For ZrZnIr4 (F-43m), we look for the pressure that gives a lattice parameter a of 7.221 Å within 0.003 Å, using LDA calculations in VASP. Runs are possible only at 0, 1.5, 3, 4.5 and 6 GPa, and the search therefore stays within this set.

At 0 GPa, the first calculation yields 7.248 Å. So far the value is too high. We know that pressure usually shortens the lattice parameters. The next run therefore uses 3 GPa and returns 7.222 Å. This lies within the tolerance, and the search ends after two runs.